The question here is which biaxial strain in the (001) plane gives In2SiGeO7 (Cm) a mean nearest-neighbour distance of 1.7723 Å, to within 0.0005 Å. Calculations with SevenNet-0, run in SevenNet, are used to answer it. We can perform runs at 0, +1.2, +2.4 and +3.6 %, but at no other settings.

Starting at +2.4 %, the result is 1.7786 Å.

Because stretching a crystal usually moves its atoms apart, a result that is too high tells us which side to search next. The protocol takes 0 % and obtains 1.7723 Å.

This meets the target of 1.7723 Å: at 0 % the value is 1.7723 Å. The search took two runs.